We searched 10 crystals of space group Imma for a formation energy of −0.358 eV/atom (within 0.080 eV/atom). The formation energy of each candidate was computed in turn with PBEsol in GPAW 26.7.0.

The table below gives the mean atomic mass of each candidate, which is known beforehand.

| candidate | mean atomic mass (u) |
|---|---|
| WSe3 | 105 |
| ZrAlAg | 75 |
| CdCuAg | 95 |
| AlGaSe3 | 67 |
| AlGaS3 | 39 |
| AlGaTe3 | 96 |
| Na2CrNiF7 | 26 |
| AuPd | 152 |
| TiHgO3 | 59 |
| WSnTe4 | 135 |

For crystals of space group Imma, earlier results indicate that the formation energy is mostly higher where the mean atomic mass is higher. We rely on this when choosing candidates.

Calculating WSnTe4 first, we find a formation energy of 0.011 eV/atom. Since the value is too high, the next candidate should have a lower mean atomic mass. We chose WSe3, with 105 u, and found −0.081 eV/atom. This is too high, so we turn to a crystal with a lower mean atomic mass: CdCuAg, whose mean atomic mass is 95 u. It gives 0.049 eV/atom. Against expectation, the value for CdCuAg moved away from the target, so the mean atomic mass is only part of the picture. We continue nonetheless. To bring the result down, we pick a crystal with a lower mean atomic mass, namely ZrAlAg (75 u), and obtain −0.332 eV/atom. This is within the tolerance of the target value, so this crystal is the one we were looking for, found after four runs.